Here we look for a strain along [001] under uniaxial stress that brings the band gap of ZrHf3O8 (P-42m) to 7.589 eV. The tolerance is 0.040 eV. The runs use GLLB-SC in GPAW. The crystal structures were relaxed beforehand with a different method, r2SCAN. Keep the available settings in mind. They are -3, -2, -1 and 0 %, and nothing in between.

Our first setting is 0 %. It gives 7.678 eV. Since the first setting was at the end of the list and gave a value that is too high, the remaining settings all lie on one side. We take -1 %. The result is 7.454 eV. Neither -1 % nor 0 % gives a result within the tolerance. These two settings sit next to each other, and 7.589 eV lies between what they give. So there is no setting left to try. The nearest result comes from 0 %: 7.678 eV. Joining the two results with a straight line gives about -0.4 % for the target.